## Finding the biaxial strain in the (0001) plane that gives WMoS4 (P-6m2) a set density

Using LDA in Quantum ESPRESSO, we searched for the biaxial strain in the (0001) plane giving a density of 6.742 g/cm³ for WMoS4 (P-6m2), to within 0.030 g/cm³. Runs were possible only at -3, -1.5, 0, +1.5 and +3 %.

Starting at 0 %, we obtained 6.640 g/cm³. So far the value had been too low. As stretching a crystal usually lowers its density, the search continued at −3 %, where the result was 6.965 g/cm³. Following a straight line through the previous two runs to about −0.9 %, we ran at the nearest setting, −1.5 %, and obtained 6.799 g/cm³. No available setting reached the target of 6.742 g/cm³ within the tolerance. It lay between the results for the neighbouring settings −1.5 % and 0 %, of which −1.5 % was closer at 6.799 g/cm³. Drawing a straight line between the two gave about −1.0 %.